This search looked for the share of Th replaced by Sc at which Th (fcc) had a density of 5.4 g/cm³, within 0.5 g/cm³. All runs used PET-MAD-S 1.6 in UPET 0.3.1. Calculations were possible only at 0, 50, 75 and 100 %, so the search was restricted to these settings.

At 50 %, the first calculation gave 8.0 g/cm³.

This came out too high, but one run alone did not show the direction, so a second run followed at 100 %, giving 2.9 g/cm³.

A straight line through the last two runs reached the target at about 75 %. The nearest available setting was 75 %, which gave 5.7 g/cm³.

This met the requirement, and no further runs were made.